The thickness of a film with (11-20) faces at which the ionisation energy of AlBPN (P3m1) reaches 5.75 eV, within 0.02 eV, was determined from HSE06@PBE calculations performed with GPAW. The crystal structures had been relaxed beforehand with r2SCAN. Only the settings 6.3, 7.9, 9.5 and 11.1 Å could be sampled in the calculations.

The first calculation, performed at 9.5 Å, yielded 5.49 eV. A second run at 7.9 Å was made to determine the direction, since the first value was too low. It yielded 5.64 eV.

The result moved toward the target without reaching it. A run at 6.3 Å, further in the same direction, gave 5.75 eV. The deviation from the target of 5.75 eV is smaller than the tolerance, and the search was stopped at this point.